Determination of the pressure that sets the density of states near the Fermi level of MnNi (CsCl type)

At which pressure does the density of states near the Fermi level of MnNi (CsCl type) come to 0.884 states/eV per atom, to within 0.006 states/eV per atom? Calculations with PBEsol in VASP are used to find out. Calculations are available only at the following settings: 0, 5, 10, 15 and 20 GPa.

The first run, at 5 GPa, gives 0.780 states/eV per atom.

The value lies below the target. To fix the direction, a further run at 0 GPa is made. It gives 0.765 states/eV per atom.

Direction incorrect. The next run at 10 GPa, on the other side, gives 0.805 states/eV per atom.

The result moved toward the target without reaching it, so the setting is taken further to 15 GPa, giving 0.844 states/eV per atom.

A straight line through the last two points meets the target at about 20.1 GPa, so the next run is at 20 GPa, the nearest available setting. It gives 0.884 states/eV per atom.

This is within the tolerance, and the search ends.